Which of the films that contain zinc has the required surface energy?

We are given 13 films that contain zinc and wish to find one whose surface energy lies within 0.03 J/m² of 0.85 J/m². The surface energy is computed for a single candidate at a time, with PBE in the unnamed plane-wave code. The following table lists the mean nearest-neighbour distance of the candidates, as found in earlier calculations.

| candidate | crystal structure | film | mean nearest-neighbour distance (Å) |
|---|---|---|---|
| MgZn2Te3(11-20) | P3m1 | 6.7 Å | 2.65 |
| Zn3GeO4(11-20) | R3m | 5.1 Å | 1.90 |
| ZnCu2PbS4(100) | I-4 | 11.1 Å | 2.29 |
| Mg3Zn2O5(001) | Immm | 22.7 Å | 2.10 |
| ZnSiN2(11-20) | P3m1 | 7.7 Å | 1.77 |
| ZnCdTeSe(11-20) | R3m | 10.9 Å | 2.55 |
| ZnCd3Te2Se2(11-20) | P3m1 | 4.4 Å | 2.60 |
| Ba2ZnMoO6(110) | Fm-3m | 8.7 Å | 2.11 |
| ZnO(10-10) | wurtzite | 11.4 Å | 1.94 |
| Zn3Cd3TeSe3S2(10-10) | P31m | 18.9 Å | 2.46 |
| ZrZnAgC2(100) | I-4m2 | 6.1 Å | 2.03 |
| MgZn2O3(11-20) | P3m1 | 6.5 Å | 1.92 |
| ZnCd3Se2S2(010) | Cm | 8.4 Å | 2.45 |

In earlier results for films that contain zinc, those with a larger mean nearest-neighbour distance have mostly had a lower surface energy, so we choose candidates with this in mind. The first candidate is ZnCd3Te2Se2(11-20), whose surface energy comes out at 0.12 J/m². The result is below the target. The next candidate should have a smaller mean nearest-neighbour distance, and ZrZnAgC2(100), at 2.03 Å, gives 0.76 J/m². A straight line through the last two results puts the target at a mean nearest-neighbour distance of about 1.95 Å. Of the candidates left, ZnO(10-10) (1.94 Å) comes nearest, and it gives 0.84 J/m². This is the crystal we were looking for, so the search ends here.